# Finding the biaxial strain in the (0001) plane that gives Co2Ni2Pd (R-3m) a chosen mean nearest-neighbour distance

Here we search for the biaxial strain in the (0001) plane that brings the mean nearest-neighbour distance of Co2Ni2Pd (R-3m) to 2.510 Å, to within 0.001 Å. Each trial is a calculation with EAM in LAMMPS. Only -1, 0, +1 and +2 % are available as settings for the runs, and any answer must be chosen from among them.

The first run is made at 0 % and gives a value of 2.506 Å.

Since the result so far is too low and since stretching a crystal usually moves its atoms apart, the sensible next step is +2 %. Running it gives 2.514 Å.

From a linear estimate based on the latest two runs, the target should be reached at about +1.0 %. We choose +1 % as the nearest setting and obtain 2.510 Å.

The result lies within the tolerance, which means the search is finished. Reaching 2.510 Å took three runs.